**Locating a prescribed maximum zone-centre phonon frequency without LO shift among crystals that contain nickel**

This section reports on a search among 12 crystals that contain nickel for one with a maximum zone-centre phonon frequency without LO shift of 728 cm⁻¹, with a tolerance of 10 cm⁻¹. Each candidate is calculated in turn with PET-OMAD-S in UPET. Earlier calculations provide the mean nearest-neighbour distance for every candidate, as set out in the following table.

```
candidate          mean nearest-neighbour distance (Å)
KYNiO3 (Imm2)                                     2.03
ZrGaNi2 (Heusler)                                 2.61
NiIrRu2 (P-6m2)                                   2.57
La2ZnNiSe6 (R-3)                                  2.55
Al2NiMo (Heusler)                                 2.59
ZrNiSi (Pnma)                                     2.46
Mg2Ni3O8 (P6_3mc)                                 1.88
NiSe (wurtzite)                                   2.27
Al3NiIrRu (P4mm)                                  2.53
NiGe (Pnma)                                       2.33
AlNi (CsCl type)                                  2.48
ZnNiCu2 (P4/mmm)                                  2.50
```

Earlier results for crystals that contain nickel show that those with a larger mean nearest-neighbour distance mostly have a lower maximum zone-centre phonon frequency without LO shift, and this guides the choice of candidates.

The search started from Al3NiIrRu, for which the calculated maximum zone-centre phonon frequency without LO shift is 398 cm⁻¹. The result lies below the target. Accordingly, KYNiO3 was selected, whose mean nearest-neighbour distance of 2.03 Å is smaller. Its calculation yielded 583 cm⁻¹. Since the value falls short of the target, the next candidate was chosen with a smaller mean nearest-neighbour distance. This is Mg2Ni3O8, at 1.88 Å, and the result was 722 cm⁻¹. This identifies the crystal sought, and no further candidates need to be examined.